Using VASP with PBEsol0, we calculate the band gap of 10 crystals that contain carbon, one at a time, until one reaches 2.249 eV within 0.200 eV. Structural relaxation was done separately, with PBE.

The table below gives the known mean atomic mass of every candidate.

\begin{tabular}{lrr}
\hline
candidate & structure & mean atomic mass (u) \\
\hline
Si2SnCO8 & C2 & 26.2 \\
ScInCdC2 & P-4m2 & 59.2 \\
HfTiSi8C10 & Cm & 28.6 \\
ScGaCdC2 & P-4m2 & 50.2 \\
HfSi4C5 & Imm2 & 35.1 \\
SiCO4 & C2 & 17.3 \\
SnC2O6 & C222 & 26.5 \\
Sc2GaInCd2C4 & I-42m & 54.7 \\
TiSi4C5 & Imm2 & 22.0 \\
Si5SnC6 & R3 & 27.6 \\
\hline
\end{tabular}

In earlier results for crystals that contain carbon, candidates with a higher mean atomic mass were mostly those with a smaller band gap. This informs which one we try next.

Starting with ScGaCdC2, we obtain a band gap of 1.638 eV. Since the value falls short, we try HfSi4C5, whose mean atomic mass is lower at 35.1 u. It gives 2.259 eV. The search ends here, since this crystal is the one that matches 2.249 eV.